**A target mean nearest-neighbour distance among crystals of four elements**

Calculations with PBE+D3(BJ), run in CP2K, are used here to find which of 12 crystals of four elements has a mean nearest-neighbour distance of 2.678 Å, within a tolerance of 0.030 Å, testing one candidate at a time. We already know the mean atomic mass of all candidates. The table lists it.

| candidate | structure | mean atomic mass (u) |
|---|---|---|
| InBAsN | R3m | 54 |
| CdHgTeSe | R3m | 130 |
| AlAuBr2Cl2 | Cm | 76 |
| Si5GeSnC5 | Pm | 33 |
| Al2Ga3As4P | R3m | 59 |
| Sr2SnBiP2 | P4mm | 94 |
| InBSbN | R3m | 65 |
| AlGaInAs3 | P3m1 | 73 |
| MgAlSe2I | P2/m | 67 |
| BaSrCl2F2 | Imma | 56 |
| MgAg2GeS4 | I-4 | 55 |
| Cd6Te4SeS | P3 | 108 |

In earlier results for crystals of four elements, the mean atomic mass and the mean nearest-neighbour distance have mostly risen together, so that a higher mean atomic mass meant a larger mean nearest-neighbour distance. The search follows this trend.

For InBSbN, tried first, the mean nearest-neighbour distance is 1.897 Å. Too low, so we move to a higher mean atomic mass. The choice is CdHgTeSe, whose mean atomic mass is 130 u, and its result is 2.720 Å. Too high, so we move to a lower mean atomic mass. The choice is Sr2SnBiP2, whose mean atomic mass is 94 u, and its result is 2.704 Å. The value now falls within the accepted range around the target, so this is the crystal the search was after.